Which of 13 crystals of space group R3m has an elastic constant C33 of 217.6 GPa, within 10.0 GPa? The elastic constant C33 is calculated for one candidate at a time, with MACE-MPA-0 in MACE. From earlier calculations, we already have the volume per atom for each candidate:

```
candidate,volume per atom (Å³)
Al4Sb2AsN,22.762
Ti3Nb2C2N3,10.324
HfSiC2,13.450
SrAlInO4,13.855
CsScPBr,30.865
MgZn2Cd2Te5,33.526
Ge4TeS3,25.467
Co2PdRu2Si10,14.480
YSc2In2N5,12.718
B5P4N,10.501
Zr2AuIrSn2,22.435
In8As4P3N,26.435
TiCrC,10.963
```

Earlier results for crystals of space group R3m show a trend. Those with a larger volume per atom mostly have a lower elastic constant C33. This guides the choice. Candidate one is YSc2In2N5. Its calculated elastic constant C33 is 339.8 GPa. Above target, so the search turns to a larger volume per atom. Zr2AuIrSn2 has 22.435 Å³ and gives 185.3 GPa. That is too low. So a crystal with a smaller volume per atom comes next: Co2PdRu2Si10, whose volume per atom is 14.480 Å³. It gives 219.3 GPa. Close enough. This is the crystal with a result near 217.6 GPa, and no more candidates are needed.